**GeSnO4 (Pnc2): the biaxial strain in the (001) plane required for a given strain normal to the plane**

What biaxial strain in the (001) plane brings the strain normal to the plane of GeSnO4 (Pnc2) to 1.7 %, within 0.3 %? This was settled by calculations with PET-MAD-S 1.6+D3(BJ), using UPET 0.3.1. No runs can be made at settings other than -3, -1.5, +1.5 and +3 %.

A value of −1.3 % was obtained from the first run, at +1.5 %.

So far the value is too low. The next setting, −1.5 %, was picked on the side indicated by the fact that a crystal that is stretched in a plane usually gets thinner across it, and it gave 1.5 %. With this result the target of 1.7 % is reached within the tolerance, and the search was ended after two runs.